We want the pressure at which LiBiO3 (R-3c) has a mean nearest-neighbour distance of 1.895 Å, give or take 0.002 Å. To find it we run r2SCAN calculations with the unnamed plane-wave code. What we have to work with is a fixed set of settings, namely 0, 2.5, 5 and 7.5 GPa.

Our opening run at 0 GPa yields 1.945 Å. The value so far is too high, and since pressure usually brings the atoms closer together, the next setting to try is 5 GPa, which gives 1.910 Å. A straight line through the last two runs reaches the target at about 7.1 GPa. The nearest setting we can use is 7.5 GPa, and it gives 1.896 Å. So we have hit the target of 1.895 Å within the tolerance, and it took three runs in total.